## Maximum zone-centre phonon frequency without LO shift across crystals that contain phosphorus: locating a match

Which of 13 crystals that contain phosphorus has a maximum zone-centre phonon frequency without LO shift of 996.72 cm⁻¹, within 30.00 cm⁻¹? Candidates are calculated one by one with PET-OMAD-S in UPET. Candidates with their known mean atomic mass:

```
candidate	structure	mean atomic mass (u)
In3SbAsP	Cm	95.4
ZrP	rock salt	61.1
Al2In4AsP5	Pm	61.9
BaCd2P2	P-3m1	84.8
TaNbP2	Pm	84.0
Al2In3Sb3P2	Imm2	82.6
In3AsP2	Imm2	80.2
TaNb2P3	I4/mmm	76.6
B3P2N	Imm2	18.1
Al3SbAsP	Imm2	51.4
InP	zinc blende	72.9
B7PN6	I-4m2	13.6
Mg3Ag2P2S	P4/mmm	47.8
```

In earlier results on crystals that contain phosphorus, mean atomic masses and maximum zone-centre phonon frequencies without LO shift mostly move in opposite directions: a higher mean atomic mass, a lower maximum zone-centre phonon frequency without LO shift. That guides the choice. The first candidate is TaNb2P3. Its maximum zone-centre phonon frequency without LO shift comes out as 403.78 cm⁻¹. To bring the value up, the next candidate has a lower mean atomic mass: B7PN6 (13.6 u). It returns 1189.48 cm⁻¹. Above target, so B3P2N is chosen for its higher mean atomic mass of 18.1 u. It yields 976.01 cm⁻¹. That matches 996.72 cm⁻¹ within the tolerance, so this is the crystal.